The uniaxial stress of AlCuAg (P3m1) was to be brought to -2.11 GPa, within 0.40 GPa, by choosing the strain along [0001] under uniaxial stress. Each run used PBEsol in GPAW. Runs were possible only at -2.4, -1.2, +1.2 and +2.4 %.

The search started at -2.4 %, which gave -3.93 GPa. The value so far was too low. Since more stretching needs more tensile stress, the next run used +1.2 %, which gave 1.86 GPa. A straight line through the last two runs reached the target at about -1.3 %. The nearest available setting, -1.2 %, gave -1.94 GPa. This was close enough to -2.11 GPa to end the search. In total it took three runs.

For reference, each run is listed below in order of execution.

```
strain (%)  uniaxial stress (GPa)
-2.4                        -3.93
1.2                          1.86
-1.2                        -1.94
```